The volume per atom of SrCu2N2 (P2/m) as a function of biaxial strain in the (010) plane

This search seeks the biaxial strain in the (010) plane for which SrCu2N2 (P2/m) has a volume per atom of 14.03 Å³, with a tolerance of 0.03 Å³. Each run is a PBE calculation performed in the unnamed code. Calculations are available only at the following settings: -1.5, -0.75, 0, +0.75 and +1.5 %.

The first run, at 0 %, gives 14.33 Å³. The result up to this point is too high. Given that stretching a crystal usually gives it more volume, the setting -1.5 % is examined next. It gives 14.03 Å³. This agrees with the target of 14.03 Å³ within the tolerance, and the search ends after two runs.